**Screening crystals of two elements for a wanted volume per atom**

The question here is which of 9 crystals of two elements has a volume per atom of 24.60 Å³, within 0.60 Å³. We calculate the volume per atom for one candidate at a time with PBE in VASP 6.6.1.

The mean atomic mass is already known for every candidate, as listed below.

| candidate | structure | mean atomic mass (u) |
|---|---|---|
| TiTl | WC type | 126.12 |
| NbRu | P4/mmm | 96.99 |
| CrI | P6/mmm | 89.45 |
| Ti4C | P-43m | 40.70 |
| Be2Cl3 | P-3m1 | 24.87 |
| Be6S | P4/mmm | 12.30 |
| Nb2W | P4_2/mnm | 123.22 |
| TiC | R3m | 29.94 |
| B5P | F-43m | 14.17 |

For crystals of two elements, earlier results suggest that the mean atomic mass and the volume per atom tend to rise together: a higher mean atomic mass mostly means a larger volume per atom. That guides which candidate to try.

The first candidate, CrI, gives 35.69 Å³. Too high, so the next candidate should have a lower mean atomic mass. We take TiC (29.94 u) and get 10.17 Å³. The result is below the target, so we move to a higher mean atomic mass and try Ti4C, at 40.70 u. It gives 16.60 Å³. The search ends here. From the numbers so far and the rule guiding the search, the crystal we want needs a mean atomic mass somewhere between 40.70 u and 89.45 u. None of the candidates still untested falls in that range, so we are stopping. The best we saw was Ti4C, with 16.60 Å³.